Crystals that contain selenium with a given bulk modulus

Target: a bulk modulus of 18.15 GPa (within 2.00 GPa) among 9 crystals that contain selenium. Candidates are calculated one at a time with PBEsol using VASP. For each candidate, the volume per atom is known from earlier calculations:

```
candidate      structure  volume per atom (Å³)
Cd6SeS5            P-3m1                 20.21
MgCdSe2             P3m1                 27.20
Be4Te3Se           P-4m2                 20.76
Cd4SeS3             Amm2                 25.64
K2Se        antifluorite                 36.85
TlAgSe              Pnma                 23.40
BaNa3LuSe4         P-43m                 32.57
K3NaTeSeO6            P3                 17.69
BeSe         zinc blende                 16.92
```

Earlier results for crystals that contain selenium show that those with a larger volume per atom mostly have a lower bulk modulus. This trend guides the choice of candidates, and it applies only to crystals that contain selenium. The first candidate is Cd4SeS3, with a bulk modulus of 59.05 GPa. Above target, so a larger volume per atom is needed. K2Se, at 36.85 Å³, gives 17.54 GPa. With this result the crystal meets the target of 18.15 GPa, after two runs in all.